We searched for the biaxial strain in the (0001) plane at which ScAlO3 (R3c) had a strain normal to the plane of 1.3 %, allowing a deviation of 0.1 %. All runs used LDA in Quantum ESPRESSO. We restricted ourselves to -1.6, -0.8, +0.8 and +1.6 %, because no calculations could be carried out at any other setting.

We started at +1.6 % and got -1.3 %. At this point the value was too low. We knew that a crystal that is stretched in a plane usually gets thinner across it, so we chose -0.8 % as the next setting, on the side that this pointed to. It gave 0.7 %. A linear estimate from the last two runs put the target near -1.52 %. We used -1.6 %, the closest setting we could take, and obtained 1.4 %. The value lay within the tolerance, and the search was complete after three runs.